### Search for the share of Zn replaced by Mg that gives Zn5CdO6 (Cm) a target mean nearest-neighbour distance

The search concerns Zn5CdO6 (Cm): which share of Zn replaced by Mg gives a mean nearest-neighbour distance of 1.9897 Å, within 0.0008 Å? It is carried out with MACE-MPA-0+D3(BJ) in MACE. Runs are restricted to the settings 0, 20, 60, 80 and 100 %.

First, 0 % is tried, giving 1.9996 Å. The result from the first run, made at one end of the settings, is too high. The search is thus confined to one side, and 20 % follows. The value obtained is 1.9937 Å.

The step went the right way and fell short, so 80 % is tried next. It gives 1.9855 Å. A straight line through the two latest results meets the target at about 49 %. The setting 60 % is taken as nearest and gives 1.9892 Å. The target of 1.9897 Å is met within the tolerance. The search is complete after four runs.